## Adjusting the pressure to set the minimum optical phonon frequency of HfSeS (P-3m1)

Using PBE+D3(BJ) in GPAW, we look for the pressure at which the minimum optical phonon frequency of HfSeS (P-3m1) equals 36.8 cm⁻¹ to within 1.0 cm⁻¹. We can run the calculation at 0, 2, 4 and 8 GPa, and at no other setting.

A first run at 0 GPa yields 24.7 cm⁻¹. Since the first run, at the very edge of the range, fell short of the target, the search could only move one way. The run at 4 GPa followed and returned 36.8 cm⁻¹. Since this is within the tolerance, we stop here.